Looking among crystals that contain sulfur for one with a given band gap

To find a crystal among 13 crystals that contain sulfur with a band gap of 1.362 eV (within 0.040 eV), I calculated candidates one at a time using LDA in CP2K. Structures came from an earlier relaxation with r2SCAN+rVV10.

Already known for every crystal is the mean atomic mass, given in the table below.

<table>
<tr><th>candidate</th><th>mean atomic mass (u)</th></tr>
<tr><td>H2C9S2I2N2 (P-1)</td><td>27</td></tr>
<tr><td>Mo4Te3S5 (Cm)</td><td>77</td></tr>
<tr><td>Ga4Te3S3 (C2/m)</td><td>76</td></tr>
<tr><td>Bi4Te3S3 (C2/m)</td><td>131</td></tr>
<tr><td>In4Te3S3 (C2/m)</td><td>94</td></tr>
<tr><td>MoS2 (P6_3/mmc)</td><td>53</td></tr>
<tr><td>H2SeC6S2I2 (P-1)</td><td>36</td></tr>
<tr><td>Ge4TeSeS2 (Pm)</td><td>70</td></tr>
<tr><td>GeSnSeS (Pm)</td><td>76</td></tr>
<tr><td>Pb4TeSeS2 (Pm)</td><td>137</td></tr>
<tr><td>As4Te3S3 (C2/m)</td><td>78</td></tr>
<tr><td>Sn4TeSeS2 (Pm)</td><td>93</td></tr>
<tr><td>Cd4TeSeS2 (P4mm)</td><td>90</td></tr>
</table>

For crystals that contain sulfur, earlier results suggest that a higher mean atomic mass usually comes with a smaller band gap, so the choice follows that trend.

I began with GeSnSeS and got a band gap of 0.595 eV. To bring the value up, H2C9S2I2N2 is next, as its mean atomic mass is lower (27 u). The result is 1.350 eV. This crystal matches 1.362 eV within tolerance, which ends the search.